# Finding the strain along [11-20] under uniaxial stress that gives WMoSe4 (P-3m1) a set volume per atom

Search over strain along [11-20] under uniaxial stress for WMoSe4 (P-3m1): the volume per atom should come to 20.58 Å³ within 0.03 Å³. Calculations: MACE-MPA-0+D3(BJ), MACE. Only the settings -1.2, 0, +1.2 and +2.4 % are open for runs.

Run 1 at 0 % yields 20.48 Å³. The value so far is too low. Since stretching a crystal usually gives it more volume, the next setting is +2.4 %, which gives 20.79 Å³.

The last two points put the target near +0.8 % on a straight line. Run at +1.2 %, the nearest available, gives 20.64 Å³. No setting meets the tolerance. The target of 20.58 Å³ lies between the results for 0 % and +1.2 %, two neighbouring settings, but neither is close enough. The closer one is +1.2 %, at 20.64 Å³. A straight line between the two results reaches 20.58 Å³ at about +0.7 %.